The question here is which of 13 crystals that contain cadmium has a formation energy of -1.6945 eV/atom, within 0.0600 eV/atom. The formation energy is calculated with SevenNet-0 in SevenNet, for one candidate at a time. The table below lists the mean atomic mass, already known, for each of the candidates.

| candidate | structure | mean atomic mass (u) |
|---|---|---|
| Mg3Zn2CdO6 | Pm | 34.3 |
| MgCd5O6 | P31m | 56.9 |
| Cd4SiGeO8 | I-4 | 48.5 |
| CaCd2PbO4 | P4/mmm | 67.0 |
| CaLi4CdSn2 | R-3m | 52.2 |
| Zn2In2CdO6 | R3m | 51.7 |
| TaCdO3 | cubic perovskite | 68.3 |
| CdPbS2 | P4/mmm | 95.9 |
| MgZn2Cd2O5 | Cm | 46.0 |
| MgZnCdO3 | Cm | 41.7 |
| CdTiO3 | R-3c | 41.7 |
| MgZnCd3Te5 | R3m | 106.5 |
| MgCdO2 | P-4m2 | 42.2 |

Earlier results for crystals that contain cadmium show that those with a higher mean atomic mass mostly have a higher formation energy as well, and this guides the choice among the candidates.

The first candidate is MgZnCd3Te5, whose formation energy comes out as -0.5632 eV/atom. Being too high, this points towards a lower mean atomic mass. The candidate CaCd2PbO4, with a mean atomic mass of 67.0 u, gives -1.2947 eV/atom. Taking the last two results as lying on a straight line, one expects the target near a mean atomic mass of 45.4 u. We therefore calculate MgZn2Cd2O5, whose mean atomic mass of 46.0 u is the closest left, and obtain -1.5150 eV/atom. To bring the result down, a crystal with a lower mean atomic mass is chosen, namely MgZnCdO3 at 41.7 u, and it yields -1.7108 eV/atom. The value lies within the tolerance, so this is the crystal the search was meant to find.